The band gap across crystals of three elements: locating a target value

Sequential r2SCAN calculations in GPAW are used to identify, among 9 crystals of three elements, a crystal with a band gap of 1.643 eV within 0.100 eV. The formation energy of the candidates, known from previous calculations, is listed below.

| candidate | structure | formation energy (eV/atom) |
|---|---|---|
| CsHgF3 | cubic perovskite | -2.2280 |
| ScTaO4 | I4_1md | -3.4540 |
| SiSb2O7 | P6_3/m | -1.6514 |
| HfTa2C3 | P2/m | -0.8888 |
| CrMoN2 | P-3m1 | -0.4558 |
| Ti3Be2Ga | P-3m1 | -0.2386 |
| Zr3SiO8 | P2/m | -3.3586 |
| ZrTiSi4 | C2/m | -0.5799 |
| ZrCo6Si6 | P6/mmm | -0.4664 |

Previous results for crystals of three elements establish a tendency for the band gap to be smaller where the formation energy is higher. The search makes use of this.

Initial candidate: ZrTiSi4, with 0.000 eV. The value falls short of the target. SiSb2O7, whose formation energy is lower at -1.6514 eV/atom, is calculated next. It gives 2.672 eV. Linear estimate: formation energy of about -1.2388 eV/atom. Among the remaining candidates, HfTa2C3 (-0.8888 eV/atom) is nearest and yields 0.000 eV. We find no crystal that meets the criterion. The expected formation energy lies between -1.6514 eV/atom and -0.8888 eV/atom, as inferred from the computed values and the rule used to select candidates. None of the candidates not yet computed has a formation energy in that range. The closest computed value, 2.672 eV, belongs to SiSb2O7.